The aim is the isotropic strain giving W (bcc) a shortest interatomic distance of 2.785 Å, within 0.005 Å, found by LDA calculations in the unnamed plane-wave code. Results are available solely for -3, -2.5, -2, -1.5, -1, 0, +0.5, +1, +1.5, +2, +2.5 and +3 %.

The first run, at 0 %, gives 2.715 Å. The value so far is too low. Since stretching the lattice lengthens the bonds, the next run uses +3 %, which gives 2.797 Å. A linear estimate places the target at about +2.56 %. The run at the nearest setting, +2.5 %, yields 2.783 Å. The target of 2.785 Å is thus met within the tolerance.